At what biaxial strain in its plane does the band gap of Zr4Se3S5 (single layer) come to 1.198 eV, give or take 0.020 eV? This search answers the question with r2SCAN calculations run in VASP. The structures were not relaxed with the method used for these calculations. They come from an earlier relaxation with PBEsol. Runs are available at 0, +0.8, +1.6 and +3.2 % and at no other settings.

The first run, at 0 %, gives 0.983 eV. With the starting setting at the edge of what is available and its result below the target, the search can only proceed in one direction. It moves to +1.6 %, where the calculation returns 1.185 eV. This is within the tolerance, so the search is complete.